Goal: among 15 crystals that contain copper, find one with a longitudinal speed of sound of 3.897 km/s within 0.080 km/s. The longitudinal speed of sound is computed with PET-MAD-S 1.6 in UPET for one candidate after another. Known values of the mean atomic mass for all candidates:

| candidate | structure | mean atomic mass (u) |
|---|---|---|
| Cu3AuSn4 | Pmma | 107.81 |
| Cu2AgSn | Pm | 88.42 |
| Sc4Cu4Se7S | Imm2 | 63.68 |
| Al2CuAg2 | Immm | 66.65 |
| HfCuN2 | P3m1 | 67.51 |
| AlCuSeS | R3m | 50.39 |
| ZnCu2GeSe4 | Aem2 | 72.62 |
| CuAgSn | R-3m | 96.71 |
| InCuSe2 | P-4m2 | 84.08 |
| CaCuAs | I4_1md | 59.52 |
| CuAg2Sn | Pmn2_1 | 99.50 |
| CuAu2Sn | P4mm | 144.05 |
| ZnCu2SnSe2S2 | Fmm2 | 66.66 |
| NaCuSnN2 | P-4m2 | 46.65 |
| TaCu3As2I2 | Cmm2 | 96.90 |

Earlier results for crystals that contain copper show that those with a higher mean atomic mass mostly have a lower longitudinal speed of sound. This relation guides the choice among the candidates.

The first candidate is Cu3AuSn4, with a longitudinal speed of sound of 3.629 km/s. Below the target, so next comes CuAg2Sn, whose mean atomic mass is lower at 99.50 u. It gives 3.557 km/s. The rule of thumb fails for CuAg2Sn, whose result is further from the target. I note that mean atomic mass is not decisive and go on. Since the result is below the target, I picked a crystal with a lower mean atomic mass: Cu2AgSn, at 88.42 u. It gives 3.860 km/s. That is within tolerance of the target, so this is the crystal the search was for.